Out of 9 crystals that contain bismuth, one is sought whose maximum zone-centre phonon frequency without LO shift equals 132.7 cm⁻¹ within 20.0 cm⁻¹. The maximum zone-centre phonon frequency without LO shift is computed candidate by candidate with SevenNet-0 in SevenNet. Earlier calculations give the volume per atom of each candidate. The values are listed below.

```json
[
  {"candidate": "CaMg2Bi2 (P-3m1)", "volume per atom (Å³)": 30.97},
  {"candidate": "In3Ni8Bi (P-6m2)", "volume per atom (Å³)": 14.46},
  {"candidate": "GdPtBi (P4_2/mmc)", "volume per atom (Å³)": 26.70},
  {"candidate": "Bi2SeO6 (Ccce)", "volume per atom (Å³)": 14.41},
  {"candidate": "LiScBi2O7 (C2)", "volume per atom (Å³)": 14.08},
  {"candidate": "Sc2AlBiO6 (P-6m2)", "volume per atom (Å³)": 13.22},
  {"candidate": "GaBiO4 (P3_121)", "volume per atom (Å³)": 16.09},
  {"candidate": "Cr6GaBi (P-6m2)", "volume per atom (Å³)": 13.72},
  {"candidate": "LuAl2BiO6 (R32)", "volume per atom (Å³)": 10.53}
]
```

For crystals that contain bismuth, the maximum zone-centre phonon frequency without LO shift has mostly decreased as the volume per atom increased in earlier results. The choice of the next candidate follows this pattern.

The calculation begins with Cr6GaBi and yields 276.8 cm⁻¹. The target lies below this value. The next crystal should have a larger volume per atom, and GaBiO4, at 16.09 Å³, is chosen. Its result is 653.4 cm⁻¹. With GaBiO4, the value moved away from the target instead of toward it. The volume per atom does not account for everything. The search is continued. Since the result is too high, a candidate with a larger volume per atom is chosen. GdPtBi has a volume per atom of 26.70 Å³ and gives 135.4 cm⁻¹. It meets the target of 132.7 cm⁻¹ within the tolerance. The search ends after three runs.